The question addressed here is at which pressure the mean nearest-neighbour distance of Nb5Si3 (P6_3/mcm) comes to 2.5834 Å within 0.0020 Å. Calculations with PBE in GPAW provide the answer. Calculations are available only at the settings 0, 2, 4, 6 and 8 GPa.

The search begins at 2 GPa, where the result is 2.6048 Å. The value obtained so far is too high. Since pressure usually brings the atoms closer together, the next run uses 6 GPa, which gives 2.5894 Å. A linear estimate from the last two results places the target near 7.6 GPa. The closest setting available, 8 GPa, yields 2.5822 Å. The result therefore matches the target of 2.5834 Å within the tolerance, and no further runs are needed.